This search goes through 12 crystals of four elements one at a time, calculating the net spin moment per atom with PBE+rVV10L in VASP 6.6.1, until one reaches 0.89 μB within 0.03 μB. The crystal structures had been relaxed beforehand with PBEsol.

From earlier work, the density of states near the Fermi level of each candidate is as follows.

```
candidate	DOS within 0.2 eV of the Fermi level (states/eV per atom)
HfTi2PbO6 (P4/mmm)	0.66
Sr2ZrRuO6 (P4/mmm)	0.28
Zn3FeNi3Ge (P4mm)	0.68
Co2Ni2PdPt (P3m1)	1.18
Sr2TiRuO6 (P4/mmm)	0.34
In2Co3Pd3Bi2 (Pmm2)	0.73
FeNi3Ir3Ge (P4mm)	1.02
FeCo3Ni3Ge (P4mm)	0.91
In2Co3Pd3Sn2 (Pmm2)	0.85
ZrTi2PbO6 (P4/mmm)	0.49
La2ScRuO6 (P4/mmm)	0.29
In2Co3Pd3Sb2 (Pmm2)	0.74
```

As a guide: in earlier results for crystals of four elements, a higher density of states near the Fermi level usually came with a larger net spin moment per atom.

A first run on La2ScRuO6 returns a net spin moment per atom of 0.09 μB. Below target, hence a candidate with a higher density of states near the Fermi level: FeNi3Ir3Ge, with 1.02 states/eV per atom, giving 0.43 μB. Since that is too low, Co2Ni2PdPt is run next for its higher density of states near the Fermi level (1.18 states/eV per atom). It gives 0.91 μB. That is the one. Three runs in all.